Tuning the ionisation energy of ZnCd3Se4 (P3m1) by thickness of a film with (11-20) faces

Calculations with PBEsol in Quantum ESPRESSO were used to determine the thickness of a film with (11-20) faces for which ZnCd3Se4 (P3m1) reaches an ionisation energy of 5.94 eV, within 0.01 eV. Calculations are available only at 4.2, 6.3, 8.4 and 10.5 Å, so the answer is limited to these settings.

Starting at 10.5 Å, we obtain 5.74 eV. With the first run at an extreme setting giving too low a value, there was only one way to go, and 6.3 Å was run next, giving 5.85 eV. Since the value moved toward the target without reaching it, we went on to 4.2 Å, which yields 5.94 eV. The target, 5.94 eV, is thus reached within the tolerance after three runs, and the search ends.